We have 14 crystals that contain phosphorus and want the one whose band gap is 1.72 eV, give or take 0.08 eV. Using rSCAN in GPAW 26.7.0, we compute the band gap candidate by candidate.

From earlier calculations we already know the mean nearest-neighbour distance of each candidate:

| candidate | structure | mean nearest-neighbour distance (Å) |
|---|---|---|
| Ga4As3P | Amm2 | 2.4184 |
| GaIn2AsP2 | P3m1 | 2.4802 |
| GaBPN | P3m1 | 1.7772 |
| In4As3P | Amm2 | 2.5989 |
| AlGa2InP4 | Pm | 2.3872 |
| Al3GaP4 | P-43m | 2.3685 |
| LiZnP | half-Heusler | 2.4698 |
| WP | WC type | 2.4566 |
| Al4As3P | Amm2 | 2.4170 |
| In2AsP | R3m | 2.5754 |
| Al2AsP | P4/mmm | 2.5752 |
| NbP | WC type | 2.5398 |
| Al4AsP3 | Amm2 | 2.3797 |
| AlP | wurtzite | 2.3676 |

We can use a trend from earlier results. For crystals that contain phosphorus, the band gap is mostly smaller where the mean nearest-neighbour distance is larger. Our first calculation, for NbP, gives 0.00 eV. Too low, so we move to a smaller mean nearest-neighbour distance and try Al3GaP4 (2.3685 Å), which gives 1.96 eV. A straight line through the last two results puts the target at a mean nearest-neighbour distance of about 2.3895 Å. Of those left, AlGa2InP4 comes nearest (2.3872 Å), and it gives 1.59 eV. The value is too low. Going to a smaller mean nearest-neighbour distance, the next candidate is Al4AsP3 at 2.3797 Å, giving 1.67 eV. That matches 1.72 eV within the tolerance, so this crystal is our answer.